Runs with PBEsol in Quantum ESPRESSO are used to find the pressure at which the maximum zone-centre phonon frequency without LO shift of CaO (rock salt) equals 328.49 cm⁻¹ within 4.00 cm⁻¹. Calculations are available only at the following settings: 0, 4, 8, 12 and 16 GPa.

Starting at 0 GPa, the run gives 274.21 cm⁻¹. The opening run took the outermost setting and fell short of the target. This leaves a single direction open. Moving to 8 GPa gives 317.96 cm⁻¹. The last step did not go far enough. At 16 GPa the result is 352.93 cm⁻¹. A straight line through the last two runs reaches the target at about 10.4 GPa. The nearest available setting is 12 GPa, which gives 336.38 cm⁻¹. The search ends without a match. Settings 8 GPa and 12 GPa are neighbours, and their results enclose the target of 328.49 cm⁻¹, yet both miss the tolerance. Closest is 12 GPa at 336.38 cm⁻¹. Linear interpolation places the target near 10.3 GPa.